Locating a prescribed band gap among crystals of space group I-42d that contain phosphorus

The task is to identify, among 8 crystals of space group I-42d that contain phosphorus, one with a band gap of 1.30 eV within 0.05 eV. Calculations with LDA in GPAW are carried out for one candidate at a time. All calculations start from structures that had previously been relaxed with r2SCAN.

For all candidates the mean atomic mass is available in advance. The values are as follows.

```
candidate	mean atomic mass (u)
ZnSiP2	38.85
CdSnP2	73.27
CuSiP2	38.39
SiSnP2	52.19
MgSiP2	28.58
SiPbP2	74.31
CdPbP2	95.39
CdGeP2	61.75
```

Among crystals of space group I-42d that contain phosphorus, earlier results indicate that a higher mean atomic mass mostly goes with a smaller band gap. The selection of candidates is guided accordingly. The first candidate is CdGeP2, whose band gap comes out as 0.64 eV. Since the value falls short of the target, the next candidate was chosen with a lower mean atomic mass. This is CuSiP2, at 38.39 u, and the result was 0.00 eV. The result for CuSiP2 moved away from the target, contrary to the rule of thumb, which indicates that mean atomic mass is not the only factor. The search continues. As the value is too low, the search moved to a lower mean atomic mass, taking MgSiP2 (28.58 u). The outcome was 1.27 eV. As this agrees with the target of 1.30 eV, the crystal in question is the one sought, found after three runs.